Using PBE in SIESTA 5.4.2, we search 9 crystals of space group I-4 for one with a minimum direct gap of 3.6 eV, allowing a deviation of 0.2 eV. Candidates are calculated one at a time. The structures used here come from an earlier relaxation with PBEsol, not with the method of the present calculations.

We already have the mean atomic mass for all candidates, as listed below.

| candidate | mean atomic mass (u) |
|---|---|
| Hf2SiGeO8 | 48.81 |
| Mg2SiSnN4 | 31.43 |
| InCdSbS4 | 68.18 |
| LaAgW2Se8 | 103.85 |
| AlGa4N5 | 37.59 |
| AlCdSbS4 | 55.63 |
| HfSi5N8 | 30.78 |
| LiLaW2Se8 | 95.44 |
| SrCaHfSnO6 | 52.09 |

In earlier results for crystals of space group I-4, the mean atomic mass and the minimum direct gap mostly move in opposite directions, so a higher mean atomic mass points to a smaller minimum direct gap. This guides the choice. For AlGa4N5, the first candidate, the calculated minimum direct gap is 2.3 eV. Since the result is below the target, we look for a lower mean atomic mass. HfSi5N8, at 30.78 u, gives 3.5 eV. This crystal is the one we were looking for, so the search ends after two runs.